# Finding the biaxial strain in the (0001) plane that gives Na3P (P6_3/mmc) a wanted band gap

We want the band gap of Na3P (P6_3/mmc) to be 1.012 eV, within 0.006 eV, and vary the biaxial strain in the (0001) plane to get there. The calculations use r2SCAN in GPAW 26.7.0. The available settings are -2, -1, 0, +1 and +2 %. Runs at other values are not possible.

The first run, at 0 %, gives 0.961 eV. The value is below the target. With a single point the direction is not yet known, so we try −1 % next and get 0.989 eV. The linear estimate from the last two runs is about −1.8 %. The nearest setting that can be used is −2 %. It gives 1.010 eV. With this, the target 1.012 eV is met within the tolerance. The search is complete.